At which pressure does the lattice parameter c of ZnF2 (rutile) reach 3.0738 Å, within 0.0030 Å? PBEsol calculations in Quantum ESPRESSO 7.5 answer this. Calculations are available only at the following settings: 0, 4, 8 and 16 GPa.

The search begins at 0 GPa, with a result of 3.1325 Å. Because pressure usually shortens the lattice parameters and the value so far is too high, 4 GPa is the setting to try next. It gives 3.1160 Å. A straight line through the two latest runs gives about 14.2 GPa. Rounded to the nearest setting, 16 GPa, the run yields 3.0753 Å. With this value inside the tolerance, the search is complete after three runs.